Which of the films that contain selenium had the electron affinity we wanted

Here the task was to find, among 13 films that contain selenium, a crystal with an electron affinity of 2.68 eV (tolerance 0.05 eV). We worked through them one by one with PBE calculations in Quantum ESPRESSO 7.5.

Earlier calculations had already given us the band gap of all the candidates. They are listed here.

| candidate | crystal structure | film | band gap (eV) |
|---|---|---|---|
| KAg3Se2(110) | C2/m | 8.5 Å | 1.9 |
| SrMgTeSe(11-20) | R3m | 4.3 Å | 2.1 |
| CuSbSe2(010) | Pnma | 4.0 Å | 0.6 |
| AlCuSe2(110) | I-42d | 6.0 Å | 0.8 |
| Cd4PbSe5(100) | Imm2 | 4.4 Å | 2.1 |
| PbSe(110) | rock salt | 13.2 Å | 1.0 |
| KIn2AgSe2(11-20) | P-3m1 | 4.1 Å | 0.9 |
| Na3PSe4(100) | P-42_1c | 7.4 Å | 2.0 |
| Ge2SnTe2Se(11-20) | P3m1 | 4.2 Å | 0.8 |
| Ge4Se5S3(100) | C2 | 5.1 Å | 1.3 |
| Sc2GeTe3Se(010) | Imm2 | 5.9 Å | 0.5 |
| Zn5TeSe2S2(11-20) | R3m | 4.0 Å | 2.7 |
| Zn4CdSe5(100) | I-4m2 | 8.2 Å | 1.6 |

Earlier results for films that contain selenium showed that those with a larger band gap mostly had a smaller electron affinity. We used that to guide the choice. We picked PbSe(110) to start with, and it came out at 3.72 eV. Since the result was above the target, we moved to a larger band gap and took SrMgTeSe(11-20) (2.1 eV), which gave 2.65 eV. That matched 2.68 eV, which made this the crystal we had been after.